For Li2O (antifluorite), which strain along [111] under uniaxial stress brings the volume per atom to 8.42 Å³, give or take 0.01 Å³? We find out by running rigid-ion Morse in LAMMPS. Keep in mind that the runs are limited to 0, +1.5, +3 and +4.5 %.

The first run, at +1.5 %, gives 8.29 Å³. We are too low at the moment. Recall that stretching a crystal usually gives it more volume. Following that, we try +4.5 % next, which gives 8.42 Å³. This lands close enough to 8.42 Å³, and we stop.